## Target volume per atom of Al3Ir (P6_3/mmc): determination of the required biaxial strain in the (0001) plane

The biaxial strain in the (0001) plane at which the volume per atom of Al3Ir (P6_3/mmc) reaches 14.892 Å³ within 0.060 Å³ is sought. It is determined by r2SCAN calculations with the unnamed plane-wave code. Results can be obtained at -4.5, -3, -1.5 and 0 % and at no intermediate or additional settings.

Starting at 0 %, the result is 15.288 Å³.
It is known that stretching a crystal usually gives it more volume. With the current value too high, −3 % was therefore chosen next, and 14.518 Å³ was obtained.
Linear estimation from the last two runs gives about −1.5 %. The run is made at −1.5 %, the closest available, with the result 14.897 Å³.
Since the target is reached within the tolerance, the search is complete.